### Search over biaxial strain in the (111) plane for a given density of Ni3Pt (Cu3Au type)

The runs below seek the biaxial strain in the (111) plane at which Ni3Pt (Cu3Au type) has a density of 13.153 g/cm³, within 0.030 g/cm³. All of them were carried out with TM in VASP 6.6.1. Because runs are possible only at -1, 0, +1 and +2 %, any setting outside this list lies beyond what the data set can address.

A first calculation at +2 % returns 12.817 g/cm³. The result up to here was too low. Given that stretching a crystal usually lowers its density, the appropriate next setting was +1 %, and it gave 12.985 g/cm³. A straight line through the last two runs reaches the target at about 0.0 %. The nearest available setting is 0 %, and the run there gives 13.154 g/cm³. At 0 % the calculation gives 13.154 g/cm³, close enough to 13.153 g/cm³, and the search ends after three runs.